## Choosing the biaxial strain in the (0001) plane at which AlGaCu2O4 (P-3m1) attains a required minimum direct gap

This section looks for the biaxial strain in the (0001) plane at which the minimum direct gap of AlGaCu2O4 (P-3m1) comes to 2.971 eV (to within 0.010 eV). The calculations use G0W0@PBE in VASP 6.6.1. The geometries were not relaxed with the method used here but beforehand with PBEsol. Only the settings -1.2, 0, +1.2 and +2.4 % are available for calculation.

The first run, at -1.2 %, gives 2.933 eV. With the first run already at an end of the range and its value too low, there was just one direction left to go. Moving that way to 0 % gave 2.998 eV. Since -1.2 % and 0 % are adjacent settings whose results lie on opposite sides of 2.971 eV, and neither is close enough, no setting satisfies the tolerance. The best available is 0 %, which gives 2.998 eV. Linear interpolation suggests the target would lie at about -0.5 %.